Goal for AlInAsP (R3m): find the biaxial strain in the (0001) plane that gives a volume per atom of 23.57 Å³, to within 0.03 Å³. Runs are done in VASP 6.6.1 at the PBEsol level. Runs can be done only at -1.5, -1, -0.5 and 0 %.

Run 1, at 0 %, yields 24.08 Å³. Current value too high. As stretching a crystal usually gives it more volume, −0.5 % is the setting to try now. It gives 23.91 Å³. A straight line through the last two runs reaches the target at about −1.50 %. The nearest available setting is −1.5 %, which gives 23.57 Å³. Close enough to 23.57 Å³. Stopped after three runs.